# Share of Mo replaced by Nb as a means to set the lattice parameter a of MoB2 (P6/mmm)

The aim here is to find the share of Mo replaced by Nb that gives MoB2 (P6/mmm) a lattice parameter a of 3.037 Å, within 0.001 Å. All runs use BEEF-vdW, in VASP. Values can be obtained at 0, 5.56, 12.5 and 25 %, but not in between.

At 25 %, the first run gives 3.046 Å. Too high a result at the end of the range leaves only one direction open. The first run gave such a result. The next run therefore uses 12.5 %. It yields 3.037 Å. This is within the tolerance. The search ends here.